# Screening of crystals that contain sulfur for band gap

Among 11 crystals that contain sulfur, a crystal with a band gap of 0.793 eV within 0.090 eV is sought. The band gap is obtained for one candidate after another from PBEsol+D3(BJ) calculations in GPAW. The crystal structures used here had previously been relaxed with r2SCAN. Each candidate is listed below together with its known mean atomic mass.

```
candidate,mean atomic mass (u)
Sr2Au2SeSF2 (P4mm),89.8
ZnS (wurtzite),48.7
Cd6SeS5 (P3m1),76.1
Mg3Se2S (I-4m2),43.8
Zn3Ga3Sb2AsS3 (Cm),68.3
Zn4TeSe2S (Pmm2),72.4
ZnCd3Se2S2 (Pmm2),78.1
Cd2Bi2S4IBr (Cm),97.8
ZnHgS2 (P6_3mc),82.5
Mg3ZnSe2S2 (C2),45.0
ZnS (P6_3mc),48.7
```

Previous results for crystals that contain sulfur suggest that a higher mean atomic mass is mostly accompanied by a smaller band gap. The next candidate is chosen on this basis. The first candidate is ZnHgS2, whose band gap comes out as 0.378 eV. Since the result falls short of the target, the next candidate should have a lower mean atomic mass. This is Zn4TeSe2S (72.4 u), which gives 0.867 eV. This is the crystal in question, and no further candidates are examined.